Finding a crystal of a chosen band gap among crystals that contain gadolinium

Which of 8 crystals that contain gadolinium has a band gap of 6.111 eV, within 0.300 eV? Candidates are calculated one after another with HISS, run in the unnamed code. A separate PBEsol relaxation preceded these calculations. Listed below is the mean atomic mass of each candidate, known beforehand.

```
candidate   structure  mean atomic mass (u)
GdNbO4         I4_1/a                  52.4
GdY3Al4O12         Pm                  36.2
GdLu4Y3O12         Pm                  65.8
Gd2CuO4        I4/mmm                  63.1
GdY3Sc4O12         Pm                  39.8
Gd2O3           P-3m1                  72.5
GdY3Ga4O12         Pm                  44.7
GdYCuO4          Cmcm                  53.4
```

The choice was guided by earlier results for crystals that contain gadolinium: where the mean atomic mass is higher, the band gap is mostly smaller. A first calculation, for GdY3Al4O12, gives 8.237 eV. Since the last value exceeds the target, a candidate with a higher mean atomic mass is chosen. GdY3Ga4O12 (44.7 u) gives 6.837 eV. A linear estimate from the last two results places the target near a mean atomic mass of 49.1 u. The closest remaining candidate, GdNbO4 at 52.4 u, gives 6.276 eV. With this, a crystal matching the target of 6.111 eV is identified. The search ends here.